### Finding the biaxial strain in the (001) plane that gives In2HgSe4 (I-4) a target in-plane stress

The goal is the biaxial strain in the (001) plane that brings the in-plane stress of In2HgSe4 (I-4) to −0.249 GPa, within 0.050 GPa. We calculate with PET-MAD-S 1.6 in UPET 0.3.1. A run is possible at -1.5, -0.75, +0.75 and +1.5 %, and at no setting in between or beyond.

At +0.75 %, the first calculation yields 0.270 GPa. The value so far is too high. Since more stretching needs more tensile stress, the search moves to −1.5 %, which gives −0.505 GPa. From a linear estimate through the last two points, the target lies near −0.76 %. We take −0.75 %, the nearest setting, and get −0.226 GPa. This lies within the tolerance, so the search stops.